I want to find which of 9 crystals of space group P-4m2 has a band gap of 1.74 eV, within 0.07 eV. I calculate the band gap one candidate at a time with RPBE+D3 in GPAW. Earlier calculations give the following volume per atom for the candidates:

```
candidate  volume per atom (Å³)
Hg2SeS                   28.224
Cd2SeS                   27.142
GaInP2                   23.474
GaInAs2                  26.285
GaAlP2                   20.855
GaInSb2                  32.549
Mg2SeS                   24.175
Al2SbAs                  26.323
GaAlAs2                  23.424
```

For crystals of space group P-4m2, earlier results suggest that the band gap is mostly smaller when the volume per atom is larger. I pick the next candidate with this in mind. I start with GaInSb2, which gives 0.00 eV. That is too low, so I take a crystal with a smaller volume per atom: Al2SbAs, with 26.323 Å³. It gives 0.81 eV. Too low, so I move to a smaller volume per atom and pick GaAlAs2 (23.424 Å³). The result is 1.06 eV. The value falls short, so the next candidate is GaAlP2, with the smaller volume per atom of 20.855 Å³. I get 1.72 eV. The result is close enough to 1.74 eV, which makes this the crystal I was after.